## Which biaxial strain in the (111) plane gives ZnO (zinc blende) the wanted density

At which biaxial strain in the (111) plane does the density of ZnO (zinc blende) come to 5.984 g/cm³, within 0.010 g/cm³? This was answered with PET-MAD-S 1.6+D3(BJ) calculations in UPET. Runs were possible only at -3, -2, -1 and 0 %.

The first run, at 0 %, gave 5.788 g/cm³. The last value came out too low. As stretching a crystal usually lowers its density, the appropriate side was clear, and -2 % produced 5.921 g/cm³.

A straight line through the two latest runs gave about -2.9 % for the target, so the next run was at -3 %, the closest available. It gave 5.990 g/cm³. This was close enough to 5.984 g/cm³ to end the search. In total it took three runs.